The question is at which biaxial strain in the (010) plane the strain normal to the plane of AlGa2P3 (C222) reaches 1.49 %, within 0.30 %. Calculations with PBE in VASP answer it. Calculations are available only at -3, -1.5, +1.5 and +3 %, so the answer must be chosen from these settings.

A first calculation at +1.5 % yields -1.33 %.

Because a crystal that is stretched in a plane usually gets thinner across it, a value that is too low calls for a move to -1.5 %. That setting gives 1.33 %.

This agrees with the target of 1.49 % within the tolerance, so the search ends after two runs.